For ZnS (wurtzite), we are looking for the biaxial strain in the (11-20) plane that gives a mean nearest-neighbour distance of 2.3311 Å within 0.0020 Å. Each run is a PET-OMat-S calculation in UPET. We can carry out the calculations at -3.6, -2.4, -1.2 and 0 %, and at no other settings.

First up is the run at 0 %, which gives 2.3586 Å. Our current value is too high, and stretching a crystal usually moves its atoms apart. That tells us which side to search, so the next setting was -2.4 %, giving 2.3302 Å. We are now within the tolerance of the target, so no further runs are needed. In total the search took two runs.